PBE calculations in Quantum ESPRESSO are used to find at which biaxial strain in the (0001) plane the band gap of Si3N4 (P31c) equals 4.5 eV, within 0.1 eV. Calculations can be carried out only at the following settings: -1, 0, +1 and +2 %.

At 0 %, the first run gives 4.7 eV. To find the direction, a second run is made at -1 %, because the first value is too high. The result is 4.9 eV.

Using a straight line through the last two runs, the estimate is about +1.0 %. The nearest setting, +1 %, yields 4.5 eV. This meets the target of 4.5 eV within the tolerance, and no further runs are needed after three runs.